Goal: find the strain along [0001] under uniaxial stress at which the mean nearest-neighbour distance of ZnCdSeS (P3m1) reaches 2.421 Å, within 0.001 Å. Calculations with LDA in CP2K are used to answer this. Available settings for the runs: 0, +1.2, +2.4 and +3.6 %, and no others.

Starting point +1.2 % yields 2.426 Å.

Current result is too high, and stretching a crystal usually moves its atoms apart. That points to 0 %, which comes out at 2.421 Å.

Close enough to 2.421 Å. Done after two runs.